Matching a wanted change in volume per atom within point defects in crystals that contain arsenic

Which of 17 point defects in crystals that contain arsenic has a change in volume per atom of 1.8 %, within 0.1 %? To find out, I calculated the change in volume per atom with SevenNet-l3i5 in SevenNet for one candidate after another.

Earlier calculations give the distance to the site's neighbours for all candidates. I list them below.

| candidate | crystal structure | defect | mean distance to neighbours (Å) |
|---|---|---|---|
| Al6Sb3AsP2 | Cm | Te-doped, cell of 48 atoms | 2.7793 |
| Ga2SbAs | Pmm2 | Te-doped, cell of 24 atoms | 2.7398 |
| Ga5Sb3As2 | R3m | 20% Ge | 2.6636 |
| In2AsN | Pmn2_1 | 25% S, +2.4% biaxial strain in the (001) plane | 2.6557 |
| In3SbAsP | P3m1 | Cd-doped, cell of 24 atoms | 2.7297 |
| Al2In5AsP6 | Imm2 | Hg-doped, cell of 28 atoms | 2.5924 |
| Al4Ga2Sb5As | P3m1 | Mg-doped, cell of 48 atoms | 2.7797 |
| Al3B2As3P2 | R3m | Si-doped, cell of 30 atoms | 1.9928 |
| Al3Ga3As5P | P3m1 | Si-doped, cell of 48 atoms | 2.4153 |
| Ga3AlAs4 | Pm-3m | Hg-doped, cell of 32 atoms | 2.8556 |
| Al6Sb2As3P | Cm | Te-doped, cell of 36 atoms | 2.7372 |
| LiAsO3 | R-3 | N-doped, cell of 40 atoms | 1.9140 |
| Ga2InSb2As | P3m1 | Se-doped, cell of 24 atoms | 2.7572 |
| Li3AsO4 | Pmn2_1 | N-doped, cell of 32 atoms | 1.8032 |
| AlGaSbAs | Pmm2 | 25% Fe | 2.5477 |
| B3BiSbAs | P3m1 | Se-doped, cell of 24 atoms | 2.2073 |
| B3SbAs2 | Cm | S-doped, cell of 36 atoms | 2.0902 |

For point defects in crystals that contain arsenic, the earlier data suggest a pattern: the distance to the site's neighbours and the change in volume per atom mostly rise together. So when I needed a larger change in volume per atom, I looked at candidates with a larger distance to the site's neighbours.

1. The first candidate was Mg-doped Al4Ga2Sb5As. Its change in volume per atom came out as 0.7 %.
2. Too low. I picked Hg-doped Ga3AlAs4 next, with a larger distance to the site's neighbours of 2.8556 Å, and obtained 1.8 %.

That matches the target of 1.8 % within the tolerance, which makes this crystal the one sought. The search took two runs.